The goal is a Fermi velocity of 4.63 ×10⁵ m/s for NiWMo2 (Cmm2), within 0.01 ×10⁵ m/s. We change the strain along [100] under uniaxial stress and calculate the Fermi velocity with PBEsol, using GPAW 26.7.0. Pick the setting from this list: -1.6, -0.8, 0, +0.8 and +1.6 %. Other values cannot be run.

First we calculate at +1.6 %. This gives 4.57 ×10⁵ m/s. The first run used the setting at one end of the range, and its value is too low. Only settings on one side are left. The next run uses 0 %. It gives 4.63 ×10⁵ m/s. This lies within the tolerance. The search took two runs.